To find the pressure that brings the density of B3Sb2N5 (R3m) to 6.387 g/cm³ within 0.020 g/cm³, a series of PBEsol calculations was run in VASP. Calculations are, however, available only at 0, 2.5, 5 and 10 GPa, so the answer must be drawn from these settings alone.

Starting at 0 GPa, one obtains 6.083 g/cm³.

Because pressure raises the density, a value that is too low indicates which side of the range to explore. The next run, at 5 GPa, yields 6.248 g/cm³.

Drawing a straight line through the two most recent results, one expects the target at roughly 9.2 GPa. At 10 GPa, the nearest available setting, the value is 6.389 g/cm³.

This falls within the tolerance, and the search concludes after three runs.